Finding the pressure at which KScNb2O6 (P4/mmm) reaches a target density

We look for the pressure at which KScNb2O6 (P4/mmm) has a density of 5.199 g/cm³. A difference of 0.020 g/cm³ is allowed. The runs use PBE in VASP. We can only run the calculation at 0, 5, 10, 15 and 20 GPa. No other settings are available.

We start at 0 GPa. The result is 4.739 g/cm³. So far the result is too low. Because pressure raises the density, the next setting is 10 GPa. It gives 4.983 g/cm³.

We draw a straight line through the last two results. It meets the target near 18.9 GPa. We run at 20 GPa, the closest setting, and get 5.192 g/cm³. The result lies within the tolerance of the target value. We stop.